The question is at which biaxial strain in the (001) plane the band gap of Si5SnC6 (Cm) reaches 2.236 eV, within 0.006 eV. We answer it with HSE06@PBE calculations in GPAW. Before these calculations, the crystal structures had already been relaxed with PBE. The set of possible runs is limited to -3, -2, -1 and 0 %.

Our first setting is 0 %, and it gives 2.250 eV. So the opening run was at the edge of the range, and it gave too high a value. There is no room to go further out, which means every remaining candidate is on one side. We take -2 % next and get 2.183 eV. The target lies between the results at -2 % and 0 %, so we try -1 %, which sits between them. It gives 2.236 eV. Since this is within the tolerance of the target value, there is no need for another run.